# Target phonon-limited resistivity at 300 K for Zr (hcp): a search over pressure

The question addressed is which pressure gives Zr (hcp) a phonon-limited resistivity at 300 K of 48.2 μΩ cm to within 0.1 μΩ cm. The answer comes from a series of PBEsol calculations in the unnamed plane-wave code. Runs are possible only at the following settings: 0, 2, 4 and 6 GPa.

The search begins at 0 GPa, where the calculation gives 50.0 μΩ cm. With the starting setting at the edge of what is available and its result above the target, the search can only proceed in one direction. It moves to 2 GPa, where the calculation returns 49.2 μΩ cm. From the last two points, a linear estimate places the target at roughly 4.5 GPa. The run at 4 GPa, the closest setting on offer, returns 48.3 μΩ cm. The result is within the tolerance, so the workflow accepts it and stops the search.